This experiment searches 10 crystals that contain aluminium for a band gap of 3.422 eV, allowing 0.100 eV either way. Each candidate is calculated separately with r2SCAN, using GPAW 26.7.0. Before these calculations, the crystal structures had been relaxed with PBEsol.

Known values of the mean atomic mass for the candidates are as follows.

```
candidate,mean atomic mass (u)
Al3Ag (Cu3Au type),47.2
GaAlN2 (R3m),31.2
Al3Ag (Cmmm),47.2
AlAg (P-3m1),67.4
AlGaSe3 (Pmn2_1),66.7
AlGaIn2Sb2As2 (Pmm2),90.0
TaAl2Pt (Pmc2_1),107.5
Al2GaAs2P (P1),50.8
AlGa2F9 (P-3m1),28.1
Al2InAs2P (Cm),58.3
```

Among crystals that contain aluminium, a higher mean atomic mass has mostly gone together with a smaller band gap in earlier results. The search uses this as a guide.

Starting with Al2GaAs2P, the calculated band gap is 1.730 eV. The result lies below the target, which points to a lower mean atomic mass. The next candidate is AlGa2F9, with 28.1 u, and it gives 6.087 eV. The result lies above the target, which points to a higher mean atomic mass. The next candidate is Al3Ag (Cu3Au type), with 47.2 u, and it gives 0.000 eV. A straight line through the last two results puts the target at a mean atomic mass of about 36.5 u. Of the remaining candidates, GaAlN2 comes nearest (31.2 u), and it gives 3.357 eV. This value satisfies the tolerance, and the search among the crystals stops with this one.